Suppose we need LiGaO2 (P4/mmm) with a volume per atom of 8.269 Å³, within 0.010 Å³. Which strain along [100] under uniaxial stress achieves this? Calculations with PBEsol in Quantum ESPRESSO 7.5 will tell. Calculations are available only at the following settings: -3.6, -2.4, -1.2 and 0 %.

The first run, at 0 %, gives 8.335 Å³. So far the result is too high. We know that stretching a crystal usually gives it more volume. Following that, the next run uses -2.4 % and yields 8.204 Å³. Next, a straight line through the two latest points suggests about -1.2 %. The nearest available choice, -1.2 %, yields 8.267 Å³. Here the result meets the target within the tolerance, and the search is complete after three runs.

Each run described so far appears in the following table, in order of execution.

```json
[
  {"strain (%)": 0, "volume per atom (Å³)": 8.335},
  {"strain (%)": -2.4, "volume per atom (Å³)": 8.204},
  {"strain (%)": -1.2, "volume per atom (Å³)": 8.267}
]
```